## Selection from crystals of space group P3m1 that contain rhodium by volume per atom

Which of 12 crystals of space group P3m1 that contain rhodium has a volume per atom of 12.594 Å³, within 0.100 Å³? To answer this, the volume per atom was calculated for one candidate at a time with PBEsol in VASP 6.6.1. Already available for all candidates is the mean atomic mass, as listed here.

| candidate | mean atomic mass (u) |
|---|---|
| Co3RhRu2 | 80 |
| Al2CuRh2 | 65 |
| Al6Pt3Rh | 85 |
| CoRh3Ru2 | 95 |
| Ni2RhMo | 79 |
| Co7Rh3 | 72 |
| Co4NiRh | 66 |
| Ni2RhRu | 80 |
| Pt7Rh3 | 167 |
| CuRh | 83 |
| NiCuRh | 75 |
| RhIr2Mo | 146 |

In earlier results for crystals of space group P3m1 that contain rhodium, a higher mean atomic mass usually came with a larger volume per atom. Candidates were selected with this in mind.

The first candidate is Co4NiRh, with a calculated volume per atom of 11.081 Å³. Since the value falls short, a candidate with a higher mean atomic mass comes next. That is CoRh3Ru2 (95 u), which gives 13.000 Å³. A straight line through the last two results puts the target at a mean atomic mass of about 89 u. Of the remaining candidates, Al6Pt3Rh comes nearest (85 u) and gives 15.692 Å³. The result for Al6Pt3Rh moved away from the target, contrary to the rule of thumb, so the mean atomic mass is evidently not all that counts. As the value is above the target, Co7Rh3 is chosen next for its lower mean atomic mass of 72 u, and it gives 11.523 Å³. From a straight line through the two most recent results, the target corresponds to a mean atomic mass of roughly 75 u. The nearest remaining candidate, NiCuRh (75 u), gives 11.984 Å³. Since the value is below the target, the next choice is CuRh, whose mean atomic mass is higher at 83 u. The result is 12.654 Å³. This crystal is therefore the one sought, and the search ends here.